# Dependence of the electron affinity of InP (zinc blende) on the thickness of a film with (110) faces

Calculations with PBEsol, performed in the unnamed plane-wave code, are used to find the thickness of a film with (110) faces at which InP (zinc blende) has an electron affinity of 4.22 eV, allowing a deviation of 0.01 eV. Calculations are available only at the settings 4.2, 10.4, 16.6 and 22.8 Å.

A first calculation at 10.4 Å gives a value of 4.19 eV. This is too low. A single run does not show which way the setting should move, so a second run is made at 22.8 Å. It gives 4.31 eV. The target lies between the results at 10.4 Å and 22.8 Å, so the next run is made at 16.6 Å, between the two. It gives 4.22 eV. The result falls within the tolerance, which ends the search after three runs.